**Searching crystals of space group I-4 for a wanted band gap**

This entry follows a search among 11 crystals of space group I-4 for a band gap of 4.1 eV, to within 0.2 eV. Each candidate was calculated in turn with PBEsol in VASP. The crystal structures were relaxed beforehand with PBE, a different method from the one used for the values here. We already know the mean atomic mass for all candidates, as shown below.

```
candidate   mean atomic mass (u)
BaCuSnTe4                    119
AlAsO4                        28
AlCuSiSe4                     62
SrCaW2O8                      52
BaSrRuPbO6                    63
KIn2AgSe4                     87
BaFeSnTe4                    117
Mg2SiSnN4                     31
Hf5GeN8                       77
BaSrRuSnO6                    54
Hf2VAlO8                      47
```

Among crystals of space group I-4, a higher mean atomic mass has mostly gone with a smaller band gap in earlier results, and the search uses this.

The first candidate is BaCuSnTe4, whose band gap comes out at 0.0 eV. The result lies below the target. We therefore moved to a lower mean atomic mass and tried Mg2SiSnN4 (31 u), which gives 2.0 eV. Too low, so we looked for a lower mean atomic mass. The choice is AlAsO4, whose mean atomic mass is 28 u, and the result is 4.1 eV. The search is finished: this is the crystal that was sought, found after three runs.